The aim is the biaxial strain in the (100) plane at which PbBiClO2 (Cmcm) has a volume per atom of 19.312 Å³, to within 0.040 Å³. Calculations use PET-OMat-S+D3(BJ) in UPET 0.3.1. The choice is limited to -3, -2, -1 and 0 %, since calculations are possible at these settings and at no others.

The first run, at 0 %, gives 19.616 Å³.
It is known that stretching a crystal usually gives it more volume. Because the current value is too high, the next run used −1 % and obtained 19.306 Å³.
This is within the tolerance. The search is complete after two runs.
Between the runs, interpolation puts exactly 19.312 Å³ at about −0.98 %.